Searching films with (100) faces for a given ionisation energy

Here the aim is to find, among 11 films with (100) faces, one with an ionisation energy of 5.16 eV, within 0.06 eV. The calculations use WC in SIESTA 5.4.2 and cover one candidate at a time. These calculations start from structures relaxed with PBEsol. The table below lists the band gap of each candidate. These values come from earlier calculations.

| candidate | crystal structure | film | band gap (eV) |
|---|---|---|---|
| TaCrO4(100) | Pmn2_1 | 6.1 Å | 0.401 |
| Hg5SeS4(100) | I-4m2 | 6.3 Å | 1.102 |
| Ca4As2O(100) | I4/mmm | 9.0 Å | 1.106 |
| BiSbSe3(100) | Pnma | 17.4 Å | 0.972 |
| MgZn2O3(100) | Cmc2_1 | 9.7 Å | 2.036 |
| TiCrO4(100) | Pmn2_1 | 4.4 Å | 0.445 |
| Na3LiAgBr2Cl3(100) | Imm2 | 7.9 Å | 2.565 |
| MgTaNbO6(100) | P-42_1m | 9.5 Å | 2.749 |
| LiSiNO(100) | Pca2_1 | 5.2 Å | 3.551 |
| MgSiO3(100) | C2/m | 10.3 Å | 3.091 |
| Y10S2O13(100) | – | 11 Å, S at the surface | 2.173 |

The choice is guided by earlier results. For films with (100) faces, those with a larger band gap mostly show a higher ionisation energy.

The search begins with MgTaNbO6(100), which gives 7.77 eV.

This is too high. So the next candidate should have a smaller band gap. It is TiCrO4(100), with a band gap of 0.445 eV. It gives 5.06 eV.

The value is too low. So the search moves to a larger band gap. The next candidate is BiSbSe3(100) (0.972 eV), which gives 5.27 eV.

No crystal met the target. The search rule and the computed values together suggest a band gap of 0.445 eV to 0.972 eV. Every untried candidate lies outside this range. In total, three runs were made. The closest result was 5.06 eV, obtained for TiCrO4(100).